Identifying which of the crystals of space group Imm2 meets a set Fermi velocity

Calculations with LDA in SIESTA 5.4.2 were run on one candidate at a time to find which of 9 crystals of space group Imm2 had a Fermi velocity of 3.32 ×10⁵ m/s, within 0.08 ×10⁵ m/s. The candidates and their known mean atomic mass were as follows.

| candidate | mean atomic mass (u) |
|---|---|
| V2SeS | 53 |
| Ti2SeS | 52 |
| NbNiPt | 116 |
| Nb2AsP | 73 |
| VNiPt | 102 |
| FeCoNi | 58 |
| TiNbMo2 | 83 |
| NiPtMo | 117 |
| FeNiPd | 74 |

The choice was guided by earlier results for crystals of space group Imm2: in most of them, a higher mean atomic mass came with a higher Fermi velocity. FeNiPd was calculated first and gave 3.70 ×10⁵ m/s. Being too high, the value called for a crystal with a lower mean atomic mass. FeCoNi, at 58 u, was chosen and gave 2.24 ×10⁵ m/s. The last two results, joined by a straight line, suggested a mean atomic mass of about 70 u. The next run was therefore for Nb2AsP, at 73 u, and gave 3.31 ×10⁵ m/s. Its result lay close enough to the target of 3.32 ×10⁵ m/s, so this was the crystal that was looked for.